The search is for a crystal among 13 crystals that contain aluminium whose refractive index is 2.403, within 0.040. Candidates are calculated one at a time with PBEsol in the unnamed plane-wave code.

From earlier calculations, the minimum direct gaps of the candidates are as follows.

| candidate | minimum direct gap (eV) |
|---|---|
| AlGaS5 (I-4) | 2.1 |
| LuAl2BiO6 (P4/mmm) | 3.1 |
| Al3GaO6 (R-3) | 4.8 |
| Al5GaAs3P3 (P3m1) | 1.5 |
| AlS (Pnnm) | 1.9 |
| Y3AlO6 (R3) | 4.7 |
| Al4GaN5 (I-4) | 3.5 |
| NaAlTe2 (I-42d) | 2.2 |
| AlAgS2 (P6_3/mmc) | 1.8 |
| AlAgO2 (P3m1) | 1.9 |
| RbKAl2Br8 (Cmmm) | 2.2 |
| LiAl2AgSe4 (I-4) | 2.0 |
| Al2Ga2GeO8 (C2/m) | 3.1 |

Earlier results for crystals that contain aluminium show that those with a larger minimum direct gap mostly have a lower refractive index. This relation guides the choice among the candidates. The search starts with Al2Ga2GeO8, which gives 1.894. The result is too low. The next candidate therefore has a smaller minimum direct gap: AlAgS2, at 1.8 eV, which gives 2.705. The result is too high. The next candidate therefore has a larger minimum direct gap: NaAlTe2, at 2.2 eV, which gives 2.435. The value matches 2.403 within the tolerance, so this is the crystal sought.